The maximum gap near the Fermi level is to be calculated with PBEsol in VASP 6.6.1, one crystal at a time, until one of 14 point defects in crystals that contain aluminium is found with a value of 2.524 eV, within 0.100 eV.

The distance to the site's neighbours of each candidate is known from earlier calculations and is listed in the table below.

<table>
<tr><th>candidate</th><th>crystal structure</th><th>defect</th><th>mean distance to neighbours (Å)</th></tr>
<tr><td>InAlSb2</td><td>P-4m2</td><td>Sn-doped, cell of 32 atoms</td><td>2.707</td></tr>
<tr><td>Al5GaN6</td><td>P31m</td><td>6.67% Cd</td><td>2.162</td></tr>
<tr><td>Al2AsP</td><td>R3m</td><td>Ge-doped, +1.2% biaxial strain in the (0001) plane, cell of 28 atoms</td><td>2.451</td></tr>
<tr><td>AlGaInN3</td><td>P3m1</td><td>Zn-doped, cell of 24 atoms</td><td>2.036</td></tr>
<tr><td>Al4SbAs2P</td><td>Pmm2</td><td>S-doped, cell of 32 atoms</td><td>2.452</td></tr>
<tr><td>AlFeBi2O6</td><td>R3</td><td>Ti-doped, cell of 40 atoms</td><td>2.035</td></tr>
<tr><td>Al2Ga3InN6</td><td>P3m1</td><td>Cd-doped, cell of 36 atoms</td><td>2.217</td></tr>
<tr><td>AlInAsP</td><td>R3m</td><td>12.5% Sn</td><td>2.629</td></tr>
<tr><td>AlGaO3</td><td>P2_1</td><td>16.7% N</td><td>1.888</td></tr>
<tr><td>HgAl2Se4</td><td>C2</td><td>25% Sn, +3% biaxial strain in the (110) plane</td><td>2.696</td></tr>
<tr><td>Al3InO6</td><td>Cm</td><td>16.7% N</td><td>2.066</td></tr>
<tr><td>ScAlGa2N4</td><td>P-42m</td><td>Sn-doped, cell of 32 atoms</td><td>2.106</td></tr>
<tr><td>GaAlSb2</td><td>Pmc2_1</td><td>Si-doped, cell of 32 atoms</td><td>2.615</td></tr>
<tr><td>AlGa2InP4</td><td>P-42m</td><td>Hg-doped, cell of 32 atoms</td><td>2.513</td></tr>
</table>

Among point defects in crystals that contain aluminium, a larger distance to the site's neighbours has mostly gone together with a smaller maximum gap near the Fermi level in earlier results. The search uses this as a guide.

1. The first candidate is Si-doped GaAlSb2, with a maximum gap near the Fermi level of 0.224 eV.
2. Since the value is too low, the next crystal should have a smaller distance to the site's neighbours. The choice is AlGaO3 with 16.7% N, at 1.888 Å, and it yields 2.509 eV.

This crystal is the one that was looked for, so the search ends here.